Here we search among crystals. There are 13 crystals of space group P-3m1 to choose from. We want a longitudinal speed of sound of 6.60 km/s (within 0.20 km/s). Each calculation uses UPET 0.3.1 with PET-MAD-S 1.6 and covers one candidate.

We already know the mean nearest-neighbour distance of every candidate from earlier calculations. Here they are.

```
candidate   mean nearest-neighbour distance (Å)
SrAl2GaSi                                 2.689
Ti3WN4                                    2.145
Ti3Mo3C2N4                                2.172
CuAu3Sn4                                  2.734
ZnSn2Te3                                  3.040
CaCd2P2                                   2.694
MgPb2Se3                                  2.934
InAg2Au                                   2.894
MgCd2Ag3                                  2.869
AlIn2F9                                   1.912
Ag2AuSn                                   2.902
CaCd2Sb2                                  2.946
Ca2MgF6                                   2.204
```

Among crystals of space group P-3m1, a larger mean nearest-neighbour distance mostly goes with a lower longitudinal speed of sound. This guides our choice.

We begin with SrAl2GaSi. Its calculated longitudinal speed of sound is 4.97 km/s. Since the value is too low, a crystal with a smaller mean nearest-neighbour distance is chosen next. This is Ca2MgF6, with 2.204 Å, and it gives 6.51 km/s. So this is the crystal that matches the target of 6.60 km/s. The search ends.